To find the strain along [010] under uniaxial stress at which TiAl2Cu (Imm2) has a Fermi velocity of 3.472 ×10⁵ m/s (within 0.009 ×10⁵ m/s), I did a series of PBE runs with FLEUR. We can run at 0, +1.5, +3 and +4.5 %, but not at anything in between or beyond those.

To begin with I did a run at 0 % and got 3.294 ×10⁵ m/s. The opening run took the setting at one limit of the range and fell short. Every remaining candidate therefore lay on one side, and +1.5 % came next, giving 3.352 ×10⁵ m/s. Drawing a straight line through the last two results gives about +4.6 % for the target. The closest setting I could use was +4.5 %, and there the result was 3.475 ×10⁵ m/s. That falls within the tolerance, so no further runs were needed.